The question addressed here was at which biaxial strain in the (001) plane the in-plane stress of InCuSe2 (P-4m2) would equal -0.96 GPa to within 0.10 GPa. It was answered with WC calculations in GPAW. The grid of settings comprised -2, -1, +1 and +2 % only.

The search began at -2 %, where the value was -1.35 GPa. The result was too low. It is known that more stretching needs more tensile stress. The search therefore moved to -1 %, and this run gave -0.66 GPa. No setting met the tolerance. The target of -0.96 GPa lay between the results for -2 % and -1 %, which are neighbouring settings, but neither result was close enough. The closer one was -1 %, with -0.66 GPa. Linear interpolation between the two results placed the target at about -1.4 %.